This search runs through 14 crystals that contain nickel one at a time, calculating the density with PBEsol in Quantum ESPRESSO, until one gives 8.95 g/cm³ within 0.20 g/cm³. For each candidate, the mean atomic mass is known in advance. The table lists it.

```
candidate,mean atomic mass (u)
ZnNi3 (Cu3Au type),60.4
FeCo4Ni3 (P-4m2),58.5
Al5NiCuRu3 (Pm),56.0
Ni3Se4 (C2/m),70.3
Ni20Sn3B6 (Fm-3m),55.0
TaCoNiSi2 (I-4m2),70.9
CoNi5Cu2 (Pm),59.9
Y4Mg2Ni2CuAg (Amm2),69.3
TiAl2Ni (P4/mmm),40.1
Co2NiSi6 (P-3m1),38.3
NiRu2 (fluorite),86.9
YNi3 (Cu3Au type),66.2
RbNiF3 (cubic perovskite),40.2
NiPtGe (P6_3/mmc),108.8
```

Earlier results for crystals that contain nickel show that those with a higher mean atomic mass mostly have a higher density. This guides the choice of candidates.

First, NiRu2 is calculated. Result: 10.25 g/cm³. The value is too high. The candidate TaCoNiSi2 has a lower mean atomic mass, 70.9 u, and its result is 9.45 g/cm³. The last two results define a straight line that reaches the target at a mean atomic mass of about 60.9 u. The next candidate, ZnNi3 (60.4 u), gives 9.21 g/cm³. Linear estimate from the last two results: a mean atomic mass of about 49.0 u. The closest remaining candidate is Ni20Sn3B6, at 55.0 u. Result: 9.01 g/cm³. The crystal meets the criterion, so no further candidate is needed. Total: four runs.